For MgH2 (rutile), a mean nearest-neighbour distance of 1.9340 Å is targeted, with a tolerance of 0.0009 Å. The strain along [110] under uniaxial stress is varied, and each setting is calculated with PET-OMAD-S in UPET. The search is restricted to -1, -0.5, 0, +0.5 and +1 %, since runs are possible at these settings alone.

Starting at 0 %, the calculation returns 1.9247 Å. The value obtained so far was too low. It is known that stretching a crystal usually moves its atoms apart. The next run therefore used +1 %, on the side this points to. It gave 1.9341 Å. This result lies within the tolerance, so the search ends here. The setting for exactly 1.9340 Å, interpolated between the runs, is about +0.989 %.